**The density of states near the Fermi level of Zr2TaMoC4 (C2/m) and the biaxial strain in the (100) plane needed to hit the target**

I wanted to find the biaxial strain in the (100) plane at which Zr2TaMoC4 (C2/m) has a density of states near the Fermi level of 0.341 states/eV per atom (tolerance 0.004 states/eV per atom), so I ran GPAW with r2SCAN at several settings. The settings available to me are -3, -1.5, 0, +1.5 and +3 %, and nothing in between.

I started at -1.5 % and got 0.319 states/eV per atom.
The result fell short of the target. I needed a second point to find the direction, so I tried 0 %. That gave 0.341 states/eV per atom.
This meets the target of 0.341 states/eV per atom within the tolerance, and I ended the search after two runs.